Calculations with optB88-vdW in SIESTA are made, candidate by candidate, to find which of 17 crystals of space group P-6m2 reaches a density of states near the Fermi level of 0.372 states/eV per atom within 0.030 states/eV per atom. The calculations were performed on structures relaxed in advance with rev-vdW-DF2. The table below lists the known mean atomic mass of each candidate.

```
candidate  mean atomic mass (u)
TaBiTe4                   150.1
TaNbTe4                   130.7
WAsI                      128.6
VMoSe2S2                   61.5
WSbI                      144.2
CrSbI                     100.2
TiMoSe2S2                  61.0
ReWS4                      83.0
TaMoSe2S2                  83.2
NbWTe4                    131.2
ReMoTe4                   132.1
RuAsI                     101.0
MoAsI                      99.3
NbSbI                     113.9
TiReTe4                   124.1
VAsI                       84.3
MoSbI                     114.9
```

For crystals of space group P-6m2, earlier results indicate that the density of states near the Fermi level is mostly higher where the mean atomic mass is higher. Candidates are chosen accordingly.

The search starts with TaBiTe4, which gives 0.888 states/eV per atom.

A lower mean atomic mass is sought because the last value is too high. The candidate MoAsI (99.3 u) is taken and gives 1.002 states/eV per atom.

The value obtained for MoAsI moved in the wrong direction, so the mean atomic mass alone does not decide the outcome. Further candidates are calculated. With the result too high, TiMoSe2S2 is calculated next, as its mean atomic mass of 61.0 u is lower. The value obtained is 0.380 states/eV per atom.

This crystal is therefore the one sought, and the search ends after three runs.